### Search over biaxial strain in the (001) plane for the target density of CeO2 (fluorite)

We looked for the biaxial strain in the (001) plane at which the density of CeO2 (fluorite) comes to 7.35 g/cm³, allowing a tolerance of 0.01 g/cm³. Each run used PBEsol in VASP. Bear in mind that we can only look at -1.5, -0.75, 0, +0.75 and +1.5 %, since those are the settings for which runs can be done here.

Starting from 0 %, the first result is 7.27 g/cm³. The value so far is too low. Since stretching a crystal usually lowers its density, the next setting to try is -0.75 %, which gives 7.34 g/cm³. The search is finished: the result lies within the tolerance, reached in two runs.